At which share of Ti replaced by Ni does the mean nearest-neighbour distance of Ti (fcc) reach 2.52 Å, within 0.01 Å? Calculations with PET-OMat-S in UPET 0.3.1 answer this. Runs are possible only at 0, 25, 50, 75 and 100 %.

The search begins with a run at 75 %, which gives 2.55 Å. The value is above the target. The direction is not yet known, so a second run follows at 100 %. It gives 2.48 Å. Neither 75 % nor 100 % gives a result within the tolerance. Their results lie on either side of 2.52 Å. Of the two, 75 % comes closer, with 2.55 Å. A straight line through both results meets the target at about 86 %.